This section searches 12 films that contain sulfur for an electron affinity of 3.6 eV, within 0.1 eV. Each candidate is calculated in turn with PBEsol in Quantum ESPRESSO.

Earlier calculations give the band gap for every candidate. They are listed below.

```
candidate          crystal structure                     film  band gap (eV)
Pb5SeS4(010)                    Immm                    5.9 Å           1.37
Pb3TeSeS(100)                   I4mm                    4.4 Å           1.32
ZnCd3Se2S2(11-20)                R3m                    8.2 Å           1.61
Na2YBiS4(11-20)                    –    8 Å, Y at the surface           2.70
CuAgS(100)                      Cmcm                    7.8 Å           1.43
Pb3SeS2(001)                    Immm                   12.7 Å           0.90
Bi2SO2(101)                   I4/mmm                   10.9 Å           1.63
PdSeS(010)                P2_12_12_1                    5.8 Å           0.74
La2SO6(001)                     C2/c                    4.0 Å           4.19
NaHS(100)                          –  11 Å, Na at the surface           2.99
Pb4TeSe2S(100)                I4/mmm                    9.2 Å           0.34
Li2S(111)               antifluorite                   13.1 Å           3.49
```

The choice of candidates is guided by earlier results. For films that contain sulfur, those with a larger band gap mostly have a smaller electron affinity. The first candidate is PdSeS(010). Its electron affinity comes out as 4.7 eV. This result is too high. A crystal with a larger band gap is therefore next. This is Bi2SO2(101), with a band gap of 1.63 eV. It gives 3.2 eV. A straight line through the last two results puts the target at a band gap of about 1.39 eV. Among the remaining candidates, Pb5SeS4(010) comes nearest, at 1.37 eV. It gives 3.0 eV. Pb5SeS4(010) does not follow the rule of thumb. Its result lies further from the target. Clearly the band gap is not the whole story, and the search continues. Because the result is too low, we move to a smaller band gap and choose Pb3SeS2(001) (0.90 eV). Its result is 3.6 eV. This value is close enough to the target. No further crystal is checked.